Problem: at which pressure does the lattice parameter a of YVCoAu (Amm2) reach 4.352 Å, to within 0.005 Å? This is answered by calculations with PBEsol in SIESTA. Restrict the search to 0, 2.5, 5 and 10 GPa, since these are the only settings at which runs can be carried out.

Run 1 at 0 GPa: 4.383 Å.

The current result is too high. Given that pressure usually shortens the lattice parameters, 2.5 GPa is the sensible next choice, and it yields 4.354 Å. This is within the tolerance of the target, so the search ends here.